**Selecting one of the films that contain aluminium by its band gap**

Our task is to find, among 10 films that contain aluminium, a crystal whose band gap equals 1.22 eV within 0.08 eV. Calculations with PBE in VASP are carried out for one candidate at a time. We begin from the values of mean nearest-neighbour distance found in earlier calculations, which are given for each candidate in the table.

```
candidate,crystal structure,film,mean nearest-neighbour distance (Å)
AlInCu(110),half-Heusler,8.6 Å,2.6209
AlGa4P5(100),Imm2,3.9 Å,2.3034
Al4As3P(010),Cm,8.0 Å,2.4077
Ga3AlN4(010),Cm,6.4 Å,1.8706
Al3GaSb2P2(11-20),R3m,8.3 Å,2.4769
Al3Ga2Sb3As2(010),Cm,8.5 Å,2.5566
Al3Ga3Sb3As2P(10-10),P31m,12.5 Å,2.4926
Al3Rh(110),P4/mmm,6.1 Å,2.6156
Al2GaIn2Sb5(100),Imm2,4.5 Å,2.6892
LiAlO2(11-20),R-3m,8.5 Å,1.8882
```

The choice is guided by a tendency seen in earlier results for films that contain aluminium: a larger mean nearest-neighbour distance mostly goes with a smaller band gap.

We begin with Al3Ga3Sb3As2P(10-10), for which the calculation gives 0.64 eV.

Too low a value calls for a smaller mean nearest-neighbour distance. The next candidate is AlGa4P5(100), at 2.3034 Å, and it yields 2.00 eV.

From a linear estimate based on the last two results, the target should lie at a mean nearest-neighbour distance of about 2.4119 Å. The nearest candidate left is Al4As3P(010) (2.4077 Å), which gives 1.21 eV.

This meets the requirement, and the search is complete after three runs.